**On the dependence of the volume per atom of Si5Sn3 (Pm) on share of Sn replaced by Ge**

The question taken up next concerns Si5Sn3 (Pm): which share of Sn replaced by Ge gives it a volume per atom of 23.976 Å³, to within 0.200 Å³? It is settled by calculations with MACE-MPA-0 in MACE 0.3.16. Calculations are available at 0, 33.3, 66.7 and 100 % and at no other settings.

At 66.7 %, the starting point, the result is 22.725 Å³. Too low as it stands, the result leaves open which direction to take, so a second calculation follows at 33.3 %. It yields 24.061 Å³. Here the result agrees with the target of 23.976 Å³ to within the tolerance, and the search closes after two runs. Exactly 23.976 Å³ would, by interpolation, correspond to roughly 35.4 %.